Screening films that contain nitrogen for a target ionisation energy

Using Quantum ESPRESSO with PBEsol, the ionisation energy is calculated for one of 17 films that contain nitrogen after another, until one comes within 0.090 eV of 5.541 eV. From earlier calculations, the candidates have the following values of mean nearest-neighbour distance.

```json
[
  {"candidate": "AlN(110)", "crystal structure": "rock salt", "film": "7.2 Å", "mean nearest-neighbour distance (Å)": 1.957},
  {"candidate": "GaInN2(11-20)", "crystal structure": "P3m1", "film": "6.7 Å", "mean nearest-neighbour distance (Å)": 1.942},
  {"candidate": "ScAlInN3(010)", "crystal structure": "Imm2", "film": "8.9 Å", "mean nearest-neighbour distance (Å)": 2.121},
  {"candidate": "MgSiN2(100)", "crystal structure": "Pna2_1", "film": "10.6 Å", "mean nearest-neighbour distance (Å)": 1.782},
  {"candidate": "MgZnNF(11-20)", "crystal structure": "P-6m2", "film": "5.3 Å", "mean nearest-neighbour distance (Å)": 1.957},
  {"candidate": "Na2LiN3O6(010)", "crystal structure": "Imm2", "film": "15.4 Å", "mean nearest-neighbour distance (Å)": 1.529},
  {"candidate": "Al3Ga2InN6(010)", "crystal structure": "Cm", "film": "14.4 Å", "mean nearest-neighbour distance (Å)": 1.893},
  {"candidate": "Hf2N2O(001)", "crystal structure": "C2/c", "film": "9.6 Å", "mean nearest-neighbour distance (Å)": 2.023},
  {"candidate": "Sc3AlN4(010)", "crystal structure": "C2/m", "film": "4.6 Å", "mean nearest-neighbour distance (Å)": 2.012},
  {"candidate": "LiSiNO(100)", "crystal structure": "Pca2_1", "film": "5.2 Å", "mean nearest-neighbour distance (Å)": 1.683},
  {"candidate": "ScInN2(11-20)", "crystal structure": "P3m1", "film": "7.1 Å", "mean nearest-neighbour distance (Å)": 2.053},
  {"candidate": "Sr2CN2Cl2(100)", "crystal structure": "C2/m", "film": "14.3 Å", "mean nearest-neighbour distance (Å)": 2.056},
  {"candidate": "Sc2In3N5(110)", "crystal structure": "–", "film": "8 Å, Sc at the surface", "mean nearest-neighbour distance (Å)": 2.184},
  {"candidate": "Sc3Ga2N5(110)", "crystal structure": "I4/mmm", "film": "6.6 Å", "mean nearest-neighbour distance (Å)": 2.119},
  {"candidate": "Ti2N2O(010)", "crystal structure": "Cmc2_1", "film": "9.0 Å", "mean nearest-neighbour distance (Å)": 1.810},
  {"candidate": "InAlN2(11-20)", "crystal structure": "P3m1", "film": "9.9 Å", "mean nearest-neighbour distance (Å)": 1.921},
  {"candidate": "CsReN2F2(001)", "crystal structure": "C2/c", "film": "12.2 Å", "mean nearest-neighbour distance (Å)": 1.989}
]
```

Earlier results for films that contain nitrogen show that those with a larger mean nearest-neighbour distance mostly have a lower ionisation energy, which helps guide the choice. A first calculation for Al3Ga2InN6(010) yields an ionisation energy of 6.091 eV. To bring the value down, a crystal with a larger mean nearest-neighbour distance is needed. CsReN2F2(001), with a mean nearest-neighbour distance of 1.989 Å, gives 5.141 eV. A linear estimate based on the last two results gives a mean nearest-neighbour distance of about 1.949 Å. Since GaInN2(11-20) is nearest among those left, at 1.942 Å, it is calculated next and gives 5.537 eV. That is close enough to 5.541 eV, which makes this the crystal the search was after.